**Adjusting the share of Hg replaced by Pb to obtain the required volume per atom in HgSe (zinc blende)**

The aim is to find the share of Hg replaced by Pb at which the volume per atom of HgSe (zinc blende) reaches 34.658 Å³, to within 0.500 Å³. This is answered with r2SCAN calculations in the unnamed plane-wave code. The set of permitted settings is limited to 0, 25, 50, 75 and 100 %, and any run must use one of these.

Run one is made at 75 % and gives 37.267 Å³. Too high so far. A second run, needed to establish the direction, is made at 50 % and returns 34.537 Å³.

The result is within tolerance, which concludes the search. Interpolation between the results puts the setting for exactly 34.658 Å³ at approximately 51.1 %.